## The band gap of crystals that contain beryllium and the search for a target value

Among 12 crystals that contain beryllium, we looked for a band gap of 5.555 eV, within 0.200 eV. The band gap was computed with r2SCAN in GPAW for one candidate at a time.

The table below lists the formation energy of each candidate from earlier calculations.

| candidate | formation energy (eV/atom) |
|---|---|
| BeSiN2 (Pna2_1) | -1.349 |
| Zn2BeTeS2 (Imm2) | -0.811 |
| BeCuSn2As4 (I-4) | -0.132 |
| BeSiAs2 (I-42d) | -0.301 |
| MgBeHgS3 (P3m1) | -0.926 |
| HfBe2 (P6/mmm) | -0.204 |
| ZnBe2H6 (C222) | -0.001 |
| Be2Hg2SeS3 (P3m1) | -0.550 |
| ZnBeS2 (P-4m2) | -1.095 |
| BeSiN2 (I-42d) | -1.346 |
| Zn2BeF6 (C222) | -2.732 |
| ZnBeCd3Te4Se (C222) | -0.557 |

Among crystals that contain beryllium, a higher formation energy mostly goes with a smaller band gap, according to earlier results. This trend guided the search.

For Zn2BeTeS2, the first candidate, the band gap is 1.874 eV. To raise the result, we chose Zn2BeF6, whose formation energy is lower (-2.732 eV/atom). This gives 5.574 eV. This crystal meets the target of 5.555 eV, and the search ends.